To identify which of 14 crystals that contain palladium has a bulk modulus of 52 GPa, within 5 GPa, candidates are calculated singly with PET-OMat-S in UPET 0.3.1.

Earlier calculations give the following values of volume per atom for the candidates.

\begin{tabular}{lrr}
\hline
candidate & structure & volume per atom (Å³) \\
\hline
Co7Pd3 & P3m1 & 12.391 \\
Fe9CoPdPt & Pm & 12.566 \\
In8CoCuPd2 & P422 & 20.395 \\
Ni2Pd & C2/c & 12.407 \\
Fe4Co3Pd & Cmmm & 12.132 \\
NiPdTe2Se2 & P2/m & 22.092 \\
Mn2NiPd & I4/mmm & 13.746 \\
Co2Ni8PdPt & Pm & 11.672 \\
MnNiPd2O4 & C2/m & 11.548 \\
Fe3CoNi7Pd & Pmm2 & 11.412 \\
Co3PdSi8 & Pmmm & 13.581 \\
Zr2FePd3 & R-3m & 16.878 \\
Fe3NiPdPt & Pmm2 & 13.041 \\
Ni4Pd3Si & Pm & 12.630 \\
\hline
\end{tabular}

Among crystals that contain palladium, those with a larger volume per atom have mostly had a lower bulk modulus in earlier results, and the search uses this as a guide.

Candidate 1 is Ni4Pd3Si, and the result is 178 GPa. Too high. Moving to a larger volume per atom, the next candidate is NiPdTe2Se2 (22.092 Å³), with a result of 53 GPa. This crystal therefore meets the criterion, and the search stops after two runs.